Finding the biaxial strain in the (0001) plane that gives WMoSe4 (P-6m2) a chosen band gap

This search asks which biaxial strain in the (0001) plane gives WMoSe4 (P-6m2) a band gap of 0.488 eV, with a tolerance of 0.040 eV. The answer comes from a series of calculations with PBE+D3(BJ) in VASP 6.6.1. Only 0, +1.5, +3 and +4.5 % are available as settings for the runs, and any answer must be chosen from among them.

A first run at 0 % gives us 0.779 eV. Since the first run sat at the edge of the available settings and its value was too high, all remaining candidates lie on one side. Of these, +3 % comes next, and it gives 0.604 eV.

The last two runs define a straight line that crosses the target at around +5.0 %. At +4.5 %, the closest setting to that, the result is 0.396 eV. No setting hits the target 0.488 eV within the tolerance. It lies between the results for +3 % and +4.5 %, two neighbouring settings, and +4.5 % is the nearer of them, with 0.396 eV. A straight line between those two results would meet the target at about +3.8 %.

The following table sums up each run discussed so far, starting with the earliest.

```
strain (%)  band gap (eV)
0                   0.779
3                   0.604
4.5                 0.396
```